Search for a target formation energy among crystals that contain indium

Which of 8 crystals that contain indium has a formation energy of −0.469 eV/atom, within 0.020 eV/atom? To answer this, the formation energy is calculated for one candidate at a time with PBE in Quantum ESPRESSO. Known values of the mean atomic mass for all candidates appear in the table below.

```
candidate          mean atomic mass (u)
Al3GaIn2P3N3 (Cm)                  42.9
YIn4N5 (Immm)                      61.8
NaInO2 (P4mm)                      42.5
InB3N4 (P-43m)                     25.4
Ga2In2As3P (Pm)                    78.1
Ga3In3Sb4AsP (Cm)                  95.5
Al3In2B3N8 (Pm)                    28.4
In4PN3 (P-43m)                     66.5
```

For crystals that contain indium, earlier results indicate that the formation energy is mostly higher where the mean atomic mass is higher. This trend guides the choice.

The first candidate is Ga3In3Sb4AsP, with a calculated formation energy of −0.156 eV/atom.

A lower mean atomic mass is needed after this high result, and In4PN3, at 66.5 u, is calculated next, giving 0.131 eV/atom.

The result for In4PN3 moved away from the target, against the rule of thumb, so the mean atomic mass is not all that determines the outcome. The search continues. Since the result exceeds the target, the next candidate is Al3In2B3N8, with a lower mean atomic mass of 28.4 u. Its result is −0.479 eV/atom.

Since its value falls within the tolerance, this crystal is the one sought.